The aim is to find, among 9 crystals that contain aluminium, one with an elastic constant C33 of 167.9 GPa ± 7.0 GPa. Candidates are calculated one by one with PBEsol in the unnamed code.

Earlier calculations provide the volume per atom for all candidates. They are listed here.

\begin{tabular}{lrr}
\hline
candidate & structure & volume per atom (Å³) \\
\hline
Al3Sb2P & P3m1 & 26.05 \\
ScAl2InN4 & P3m1 & 12.59 \\
AlFeCo2 & Heusler & 11.13 \\
Ta2Al3Ir & P6\_3/mmc & 15.12 \\
Ti3Al2W & P4/mmm & 15.80 \\
Al3W2 & I4/mmm & 15.21 \\
Al2InBiAs2 & P3m1 & 27.23 \\
ZrTaAl2 & P4/mmm & 17.46 \\
Ta2Al5Rh & P4/mmm & 15.49 \\
\hline
\end{tabular}

For crystals that contain aluminium, a larger volume per atom mostly goes with a lower elastic constant C33. The choice of candidate follows this.

Ta2Al3Ir is calculated first. The elastic constant C33 is 359.9 GPa. This is too high. A crystal with a larger volume per atom is next: Al3Sb2P, with 26.05 Å³. It gives 126.1 GPa. Too low. Next is ZrTaAl2, whose volume per atom is smaller at 17.46 Å³. The result is 184.0 GPa. Result: none found. The search rule and the data collected place the volume per atom of the wanted crystal between 17.46 Å³ and 26.05 Å³. Every candidate not yet tried lies outside this range. The closest value was ZrTaAl2's, at 184.0 GPa.